Problem: find the biaxial strain in the (001) plane at which the strain normal to the plane of Pt8Si5Ge3 (Pm) reaches 0.70 % within 0.10 %. The strain normal to the plane is calculated with SevenNet-l3i5 in SevenNet. Runs can be performed at -1, -0.5, +0.5 and +1 %, and at no other setting.

Starting at +1 %, the result is -1.43 %. The setting +0.5 % is chosen next, since the value so far is too low and a crystal that is stretched in a plane usually gets thinner across it. The calculation at +0.5 % gives -0.73 %. The linear estimate based on the last two runs is -0.52 %. At -0.5 %, the nearest setting available, the result is 0.71 %. The result lies within the tolerance, so the search ends here.